# Going through crystals that contain sulfur to match a band gap

The goal is to find, among 9 crystals that contain sulfur, one with a band gap of 1.093 eV to within 0.050 eV. We compute the band gap candidate by candidate, using PBEsol+D3(BJ) in SIESTA 5.4.2. For the structures, we used ones already relaxed with r2SCAN, a separate method from the one used here. The table gives the mean atomic mass for all the candidates, known beforehand.

```
candidate             mean atomic mass (u)
AlAgTeS (I2_12_12_1)                    74
InCdSbS (R3m)                           95
AlAgTeS (Cc)                            74
Na3SbS4 (I-43m)                         40
AlAgTeS (C2)                            74
GaInS3 (R3c)                            56
AlAgTeS (P1)                            74
LaSO (Cmce)                             62
Cd4HgS5 (R3m)                           81
```

Earlier results for crystals that contain sulfur show that those with a higher mean atomic mass mostly have a smaller band gap, so we use that to choose.

Our first calculation is for LaSO, which comes to 1.415 eV.

The result exceeds the target, and the search turns to a higher mean atomic mass. The choice is AlAgTeS (I2_12_12_1), at 74 u, which yields 1.064 eV.

So the search is over, since this crystal is the one being looked for.